The task: find the pressure at which YAlO3 (cubic perovskite) has a minimum direct gap of 5.336 eV, give or take 0.004 eV. Calculations with HSE06@PBE, run in GPAW 26.7.0, will answer it. One detail to keep in mind is that the crystal structures were relaxed with PBE before these calculations were made. In this tutorial, the only settings we can run are 0, 5, 10 and 15 GPa.

Our first try is at 10 GPa, and it gives 5.398 eV. That is too high. With only one run, we do not yet know which way to go, so a second run is made at 0 GPa. It gives 5.338 eV. This result is close enough to the target of 5.336 eV, and the search stops here after two runs.